To find the biaxial strain in the (110) plane that brings the strain normal to the plane of Mn2Al (I4/mmm) to 0.593 % (within 0.060 %), I ran a series of r2SCAN calculations with GPAW. For this one, runs can be done at -1, -0.5, +0.5 and +1 % and nowhere in between.

Starting at +0.5 %, the run gives -0.294 %. At this point the result is too low. The physics helps here: a crystal that is stretched in a plane usually gets thinner across it. So -0.5 % is the sensible next step, and it returns 0.296 %. From the last two results, a straight line hits the target at roughly -1.00 %. The nearest setting, -1 %, gives 0.591 %. The result is within the tolerance around the target, which ends the search after three runs.